**Tuning the density of W2Si3Ge (Amm2) by biaxial strain in the (001) plane**

The aim of this search is to find the biaxial strain in the (001) plane at which the density of W2Si3Ge (Amm2) reaches 10.285 g/cm³, within 0.020 g/cm³. Each setting is checked by a calculation with PBEsol in VASP. Runs are possible only at the following settings: -0.8, 0, +0.8 and +1.6 %.

A first calculation at 0 % yields 10.550 g/cm³. The latest result is too high. The next setting is taken from the side indicated by the fact that stretching a crystal usually lowers its density, so the search proceeds to +1.6 %, where the value is 10.281 g/cm³.

This meets the target within the allowed tolerance, and the search ends with two runs in total. Interpolation between the runs gives about +1.576 % as the setting for exactly 10.285 g/cm³.